The question addressed here is which of 10 crystals of space group R3c has a minimum optical phonon frequency of 97.82 cm⁻¹, within 4.00 cm⁻¹. The minimum optical phonon frequency is calculated with r2SCAN in the unnamed plane-wave code for one candidate at a time. For each of the candidates, the bulk modulus is known from previous calculations, as summarised in the table that follows.

| candidate | bulk modulus (GPa) |
|---|---|
| ZnSnO3 | 195 |
| NaNbO3 | 119 |
| ScAlO3 | 195 |
| AlGaO3 | 244 |
| NaBiO3 | 108 |
| CdTiO3 | 150 |
| GaInO3 | 186 |
| ScGaO3 | 194 |
| GaInS3 | 81 |
| ScInO3 | 182 |

The choice of candidates is guided by earlier results for crystals of space group R3c, in which the minimum optical phonon frequency is mostly higher where the bulk modulus is higher.

Starting with ScInO3, the calculation gives a minimum optical phonon frequency of 145.35 cm⁻¹. With the value too high, the next choice is CdTiO3, which has a lower bulk modulus of 150 GPa and gives 99.10 cm⁻¹. This crystal is therefore the one that was sought, and the search ends here.